Electron affinity across single layers that contain nitrogen: progress toward a match

Which of 9 single layers that contain nitrogen has an electron affinity of 2.2 eV, within 0.1 eV? To answer this, we calculated the electron affinity of the candidates one at a time, with LDA in VASP.

Previous calculations provide the band gap for all candidates, which are summarised in the table that follows.

```
candidate  band gap (eV)
GaN                 2.44
BN                  4.60
TiBrN               0.46
AlBN2               3.31
AlN                 2.99
AlB3N4              4.15
ZrHfN2Cl2           2.08
Al3BN4              3.03
B3PN2               1.94
```

The selection was guided by the trend seen earlier for single layers that contain nitrogen, in which a larger band gap mostly comes with a smaller electron affinity.

Our starting point was AlN, for which the calculation gave 2.6 eV.

That was higher than wanted, so the search continued with AlBN2, which has a larger band gap at 3.31 eV. Its result was 2.2 eV.

That matches the target of 2.2 eV, and the search was complete.